Which of 11 crystals that contain zinc has a formation energy of -2.0158 eV/atom within 0.0700 eV/atom? To answer this, candidates were calculated one after another using r2SCAN as implemented in GPAW 26.7.0.

Earlier calculations provide the mean nearest-neighbour distance for every candidate. These values are collected in the following table.

```
candidate	mean nearest-neighbour distance (Å)
Mg7Zn (P-6m2)	3.0717
ZnCd3Te2SeS (Pm)	2.5993
LaZn3Si2 (P6/mmm)	2.6770
MgZn2O3 (I-4m2)	1.9685
ZnIn2S4 (P-42m)	2.3824
Zn2SeS (R3m)	2.3564
MgZn3 (P6_3/mmc)	2.7148
Zn2PH (P-6m2)	2.2998
ZnCd5O6 (P-3m1)	2.3054
MgZnCd2O4 (Pm)	2.0234
Zn2Si2As3P (C2)	2.3301
```

Among crystals that contain zinc, a larger mean nearest-neighbour distance has in earlier results mostly gone with a higher formation energy. The selection of candidates was guided accordingly.

We began with ZnIn2S4, obtaining a formation energy of -0.8416 eV/atom. The value lies above the target. The next candidate, MgZn2O3, has a smaller mean nearest-neighbour distance of 1.9685 Å and yields -2.0271 eV/atom. Its value matches the target of -2.0158 eV/atom within the tolerance, so this is the crystal being looked for.